The aim here is to find the biaxial strain in the (100) plane at which the band gap of Zn5Se3S2 (I-4m2) reaches 1.27 eV, within 0.01 eV. The calculations use PBE in Quantum ESPRESSO 7.5. Only the settings 0, +0.5, +1 and +1.5 % were available for the calculations.

The first run, at +0.5 %, gives 1.33 eV. Since the value is too high and one run leaves the direction open, we add a run at +1.5 %, giving 1.22 eV. The straight line through the last two points meets the target at roughly +1.05 %. At +1 %, the closest available setting, the result is 1.28 eV. Since the result now agrees with the target within the tolerance, no further runs are needed.